**Sifting through crystals of three elements in pursuit of a given density**

The task is to find, among 13 crystals of three elements, one with a density of 5.1 g/cm³, give or take 0.1 g/cm³. Candidates are calculated one by one with r2SCAN+rVV10 in the unnamed plane-wave code. The mean atomic mass of each candidate is already known, and is listed below.

```
candidate            mean atomic mass (u)
AlInO3 (P6_3/mmc)                    38.0
SrCd3O4 (Pm-3m)                      61.1
TiGe2O6 (C222)                       32.1
Sn4SeS7 (P3m1)                       64.9
Sc5AlN6 (P-6m2)                      28.0
YSc3O6 (R3)                          32.0
Ti2Se2C (I4/mmm)                     53.1
NiH2O2 (P-3m1)                       18.5
Fe4Co3Ni (Im-3m)                     57.4
CrSiTe3 (R-3)                        92.6
Nb2Al3Cu (P6_3/mmc)                  55.1
SrTa2O6 (P-31m)                      60.6
ZnGeO2 (P4mm)                        42.5
```

Previous results for crystals of three elements suggest a useful rule: where the mean atomic mass is higher, the density is mostly higher too. The search makes use of this.

1. We start with Ti2Se2C, which gives 4.5 g/cm³.
2. Since the value is below the target, a crystal with a higher mean atomic mass comes next. SrTa2O6, whose mean atomic mass is 60.6 u, yields 7.1 g/cm³.
3. A straight line through the last two results puts the target at a mean atomic mass of about 54.8 u. The nearest of the remaining candidates is Nb2Al3Cu, at 55.1 u, and it gives 6.1 g/cm³.

So the search stops short. Taken together with the rule that has guided it, the results so far place the wanted mean atomic mass between 53.1 u and 55.1 u, and not one of the candidates left to try lies there. Of everything calculated, Ti2Se2C came nearest, with 4.5 g/cm³.